The search concerns 16 phosphorus-doped crystals, of which one with a change in volume per atom of -1.632 % (within 0.200 %) is wanted. Each change in volume per atom is calculated separately with PBEsol in VASP.

Earlier calculations give the following values of the distance to the site's neighbours for the candidates.

<table>
<tr><th>candidate</th><th>crystal structure</th><th>defect</th><th>mean distance to neighbours (Å)</th></tr>
<tr><td>Ba2ZrSnO6</td><td>P4/mmm</td><td>P-doped, cell of 40 atoms</td><td>2.381</td></tr>
<tr><td>La4Se3O4</td><td>Amm2</td><td>P-doped, cell of 33 atoms</td><td>3.263</td></tr>
<tr><td>Na2MgSe2</td><td>Ibam</td><td>P-doped, cell of 30 atoms</td><td>2.901</td></tr>
<tr><td>MgZn5Te3S3</td><td>P3m1</td><td>P-doped, cell of 36 atoms</td><td>2.326</td></tr>
<tr><td>Ga2SbAs</td><td>P-4m2</td><td>P-doped, cell of 32 atoms</td><td>2.412</td></tr>
<tr><td>Si6Ge5Sn</td><td>P3m1</td><td>P-doped, cell of 36 atoms</td><td>2.477</td></tr>
<tr><td>TaNbCN</td><td>P3m1</td><td>P-doped, cell of 32 atoms</td><td>2.356</td></tr>
<tr><td>CuS</td><td>P6_3/mmc</td><td>P-doped, cell of 36 atoms</td><td>2.193</td></tr>
<tr><td>Si7Ge</td><td>P-42m</td><td>P-doped, −2.25% biaxial strain in the (001) plane, cell of 32 atoms</td><td>2.315</td></tr>
<tr><td>CdPbTeSe</td><td>R3m</td><td>P-doped, +3% biaxial strain in the (0001) plane, cell of 28 atoms</td><td>2.791</td></tr>
<tr><td>Ta2W3CN4</td><td>P-6m2</td><td>P-doped, cell of 40 atoms</td><td>2.327</td></tr>
<tr><td>ZrHf3C3N</td><td>R3m</td><td>P-doped, cell of 32 atoms</td><td>2.434</td></tr>
<tr><td>SnS2</td><td>Fd-3m</td><td>P-doped, cell of 24 atoms</td><td>2.587</td></tr>
<tr><td>YNbSi2O8</td><td>I-4</td><td>P-doped, cell of 24 atoms</td><td>1.775</td></tr>
<tr><td>In3Sb2As</td><td>P-3m1</td><td>P-doped, cell of 24 atoms</td><td>2.766</td></tr>
<tr><td>TaC</td><td>I4/mmm</td><td>P-doped, −1.6% biaxial strain in the (001) plane, cell of 32 atoms</td><td>2.369</td></tr>
</table>

For phosphorus-doped crystals, a larger distance to the site's neighbours has mostly been found together with a smaller change in volume per atom. The next candidate is chosen on this basis.

A change in volume per atom of -0.702 % is obtained for the first candidate, P-doped Ga2SbAs.

Too high a value is obtained, so the search moves to a larger distance to the site's neighbours. For P-doped Si6Ge5Sn, with 2.477 Å, the result is -0.178 %.

Contrary to the rule of thumb, P-doped Si6Ge5Sn gives a value further from the target, which shows that the distance to the site's neighbours is not the only factor. The search goes on. As the value is too high, P-doped SnS2 is calculated next, its distance to the site's neighbours being larger at 2.587 Å. The result is 0.579 %.

For P-doped SnS2, the value departs from the target against expectation. Evidently more than the distance to the site's neighbours matters, and further candidates are calculated. Since the target has been exceeded, P-doped CdPbTeSe is chosen for its larger distance to the site's neighbours of 2.791 Å, and it gives -1.742 %.

This crystal matches the target of -1.632 %, and the search is stopped.